Matching a target effective hole mass within crystals that contain germanium

Sought is a crystal among 15 crystals that contain germanium whose effective hole mass lies within 0.09 mₑ of 0.45 mₑ. Calculations use PBEsol in GPAW 26.7.0, one candidate after another.

For each candidate, earlier calculations provide the band gap:

```
candidate           band gap (eV)
Si13Ge (Cm)                  0.45
Si5Ge (P2_1/m)               0.43
ZrSi2GeSn2N8 (Pm)            1.36
Cd4SiGeO8 (P3m1)             1.03
Ge2SnC3 (Cc)                 1.33
Si2GeSnO8 (P3m1)             3.05
ZnGeP2 (I-42d)               1.07
Cs3CuGe4 (Pmmn)              0.89
ZnGe2SnO7 (C2)               2.04
Ba2SiGeO6 (P2_1)             3.98
Ag2GePbO4 (Ama2)             1.26
Hf2GeSnO8 (Cmm2)             2.44
Mg3ZnGe2O8 (P-3m1)           2.75
MgZnGeSnO6 (R3)              2.33
Si4Ge3SnC8 (R3m)             1.18
```

For crystals that contain germanium, earlier results suggest that a larger band gap mostly comes with a larger effective hole mass. The candidates are picked with this in mind.

The first candidate is Cd4SiGeO8, with an effective hole mass of 1.36 mₑ. The result lies above the target, so Si5Ge, whose band gap is smaller at 0.43 eV, is tried. It gives 0.20 mₑ. Next comes Si13Ge, whose band gap of 0.45 eV is nearest to 0.56 eV, where a straight line through the last two results reaches the target. It gives 0.21 mₑ. Since the value is too low, the search moves to a larger band gap. The choice is Cs3CuGe4 (0.89 eV), which gives 0.43 mₑ. This is the crystal that was looked for, so the search ends here.